Finding the biaxial strain in the (110) plane that sets the minimum direct gap of NaCl (rock salt)

At which biaxial strain in the (110) plane does the minimum direct gap of NaCl (rock salt) reach 6.327 eV, within 0.010 eV? HSE06@PBE calculations in GPAW are used to find out. Before the property calculations, each structure was relaxed with PBEsol. Runs are available only at 0, +0.75, +1.5 and +2.25 %.

The first run, at 0 %, gives 6.457 eV.

The first result, obtained at the outermost setting, exceeds the target. All remaining settings therefore lie in one direction, and the next run, with +0.75 %, gives 6.393 eV.

The last two results, joined by a straight line, point to about +1.52 %. We run the nearest available setting, +1.5 %, and obtain 6.327 eV.

The result matches the target of 6.327 eV within the tolerance, so the search stops after three runs.

The runs described above are summarized below in chronological order.

```
strain (%)	minimum direct gap (eV)
0	6.457
0.75	6.393
1.5	6.327
```